At what strain along [0001] under uniaxial stress does the density of CsGa7 (R-3m) reach 5.41 g/cm³, to within 0.01 g/cm³? We answer this with calculations using PET-OMat-S in UPET. Only the settings -1, 0, +1 and +2 % can be computed. Intermediate values are not available.

A first calculation at 0 % yields 5.37 g/cm³.

As the current value is too low and stretching a crystal usually lowers its density, the search moves to −1 %. This gives 5.41 g/cm³.

We are within the tolerance, so the search is complete.